I looked for the biaxial strain in the (010) plane at which ZrHf2TiSi4 (Pm) has a density of 7.602 g/cm³, within 0.010 g/cm³. The runs used PBE in VASP. The calculations can only be done at -1.6, -0.8, 0, +0.8 and +1.6 %, so those are the values to pick from.

I started at 0 %. That gave 7.520 g/cm³.
The value is too low. From physics, stretching a crystal usually lowers its density. So the next run uses -0.8 %. The result is 7.595 g/cm³.
So -0.8 % does it, with 7.595 g/cm³. In total I needed two runs.